# Screening crystals of space group Cm that contain sulfur for a given density

Which of these 12 crystals of space group Cm that contain sulfur has a density of 5.2 g/cm³, within 0.1 g/cm³? To find out, we calculate the density candidate by candidate, with Stillinger-Weber in LAMMPS. Below, the candidates are listed with their mean atomic mass, which we know beforehand.

```json
[
  {"candidate": "Cd3SeS2", "mean atomic mass (u)": 80},
  {"candidate": "Zn5CdTeSeS4", "mean atomic mass (u)": 65},
  {"candidate": "ZnCdHg2S4", "mean atomic mass (u)": 88},
  {"candidate": "Cd3HgS4", "mean atomic mass (u)": 83},
  {"candidate": "Zn3Cd3Te2Se3S", "mean atomic mass (u)": 88},
  {"candidate": "Hg3SeS2", "mean atomic mass (u)": 124},
  {"candidate": "Zn5CdSe3S3", "mean atomic mass (u)": 64},
  {"candidate": "Zn3SeS2", "mean atomic mass (u)": 57},
  {"candidate": "CdHg2S3", "mean atomic mass (u)": 102},
  {"candidate": "Cd7HgSe2S6", "mean atomic mass (u)": 84},
  {"candidate": "Zn4Hg4Se3S5", "mean atomic mass (u)": 91},
  {"candidate": "Cd3HgTe2S2", "mean atomic mass (u)": 107}
]
```

Among crystals of space group Cm that contain sulfur, a higher mean atomic mass has mostly gone together with a higher density in earlier results. This helps us decide which candidate to try next.

The first candidate is CdHg2S3, and its density comes out as 6.7 g/cm³. Since the value is too high, the next candidate should have a lower mean atomic mass. We take Cd3SeS2, with 80 u, which gives 5.2 g/cm³. The result lies within the tolerance, which makes this the crystal sought. No further candidates need to be checked.